Among 9 crystals that contain tin, which one has a band gap of 0.380 eV, within 0.080 eV? We calculate the band gap one candidate at a time with PBE in VASP. Each candidate's mean atomic mass is already available, as listed here:

```
candidate          mean atomic mass (u)
AuSn2SbO6 (Pmm2)                   65.2
SnPb4SeS4 (I4mm)                  115.5
Ti3Sn3S2O2 (C2)                    59.6
NiPdSn2 (Pmc2_1)                  100.6
MgSnO2 (P2_1/m)                    43.8
ZrSi2SnO8 (I-4m2)                  32.8
Ge2SnS3 (I4/mmm)                   60.0
Ca2SnTeO6 (C2/m)                   42.2
SnO2 (I4/m)                        50.2
```

Earlier results for crystals that contain tin show that a higher mean atomic mass mostly goes with a smaller band gap, and we use that to pick the next candidate.

Beginning with SnO2, we get a band gap of 1.675 eV. The value lies above the target. A crystal with a higher mean atomic mass should help, so AuSn2SbO6 (65.2 u) is next, giving 0.458 eV. That matches the target of 0.380 eV, so this is the crystal the search was after.